We seek, among 8 crystals of space group P4/nbm, one whose volume per atom is 17.9 Å³ within 0.3 Å³, calculating the volume per atom of one candidate at a time with PBE in VASP 6.6.1.

Already available for all candidates is the mean atomic mass:

```
candidate  mean atomic mass (u)
CaGeH4                       19
TaAl4                        58
Al4Co                        33
GeP4                         39
Cd4Se                       106
Zr4Sb                        97
In4Ru                       112
Hf4Si                       148
```

Trend for crystals of space group P4/nbm from earlier results: higher mean atomic mass, mostly larger volume per atom. The candidates are chosen accordingly.

Run 1, Cd4Se: 24.6 Å³.

The result exceeds the target. Next: Al4Co, whose mean atomic mass is lower (33 u). Result: 16.1 Å³.

Linear estimate from the last two results: mean atomic mass about 48 u. Closest remaining candidate: GeP4, at 39 u. Result: 18.0 Å³.

This meets the target of 17.9 Å³, so the search ends with this crystal.